A band gap of 0.57 eV, to within 0.06 eV, is sought among 9 crystals that contain sodium. Each candidate in turn is calculated with rev-vdW-DF2 in VASP.

Previous calculations give the formation energy for each of the candidates. These values are set out in the table that follows.

<table>
<tr><th>candidate</th><th>structure</th><th>formation energy (eV/atom)</th></tr>
<tr><td>NaScH2F2</td><td>R3m</td><td>-1.975</td></tr>
<tr><td>KNaAlGaTe4</td><td>I222</td><td>-0.685</td></tr>
<tr><td>NaFeH4</td><td>Cmmm</td><td>0.159</td></tr>
<tr><td>NaBS2</td><td>Pmc2_1</td><td>-0.715</td></tr>
<tr><td>KNaAl2Te4</td><td>I422</td><td>-0.742</td></tr>
<tr><td>NaAl2As2</td><td>R-3m</td><td>-0.277</td></tr>
<tr><td>NaAlBrN</td><td>R3m</td><td>-0.212</td></tr>
<tr><td>NaBiHN</td><td>R3m</td><td>0.147</td></tr>
<tr><td>Na2Ga2TeSe3</td><td>P3m1</td><td>-0.203</td></tr>
</table>

Among crystals that contain sodium, a higher formation energy has mostly gone with a smaller band gap in earlier results, and the choice of candidates is guided by this. Beginning with NaFeH4, the result is 0.00 eV. Too low, so the search moves to a lower formation energy. Na2Ga2TeSe3, at -0.203 eV/atom, yields 0.00 eV. The value is too low. A crystal with a lower formation energy is taken next, KNaAlGaTe4 (-0.685 eV/atom), and gives 0.76 eV. The value is too high. A crystal with a higher formation energy is taken next, NaAl2As2 (-0.277 eV/atom), and gives 0.00 eV. Summary of the unsuccessful search: according to the rule used and the results to date, the required formation energy lies between -0.685 eV/atom and -0.277 eV/atom. No candidate left untried falls in that range. Closest value: 0.76 eV, obtained for KNaAlGaTe4.